I have 11 crystals of four elements to choose from and want one with a formation energy of -0.99 eV/atom, within 0.10 eV/atom. The formation energy is calculated with PBEsol in Quantum ESPRESSO, candidate by candidate. The mean atomic mass of each candidate is already known and is listed below.

| candidate | structure | mean atomic mass (u) |
|---|---|---|
| MnFeNi4Pd2 | P4/mmm | 69.8 |
| ZrHf2TiO8 | I-42m | 52.0 |
| Sr2Ca2As2O | I4/mmm | 60.2 |
| Y2MgNiAg | Cmmm | 73.7 |
| HfNb5CN5 | P4mm | 60.4 |
| Ba2ScBiO6 | R-3 | 62.5 |
| Sc2GeTe2Se2 | P1 | 82.2 |
| La2VCoSe6 | P4/mmm | 86.2 |
| Mn2NiPtSb2 | P-62m | 101.2 |
| VAl2BiO6 | R3 | 41.0 |
| CaY2TeSe3 | Pm | 83.2 |

Earlier results on crystals of four elements link a higher mean atomic mass to a higher formation energy in most cases, and I rely on that when picking candidates.

I begin the search with VAl2BiO6 and obtain a formation energy of -2.33 eV/atom.

Since the value is too low, I choose a crystal with a higher mean atomic mass, namely Ba2ScBiO6 at 62.5 u. Its result is -2.49 eV/atom.

Contrary to the rule of thumb, Ba2ScBiO6 takes the value further from the target. Evidently the mean atomic mass does not decide everything, and I continue. To bring the value up, I go to a crystal with a higher mean atomic mass: La2VCoSe6 (86.2 u). It gives -0.98 eV/atom.

With this crystal I have found the one with -0.99 eV/atom, after three runs in all.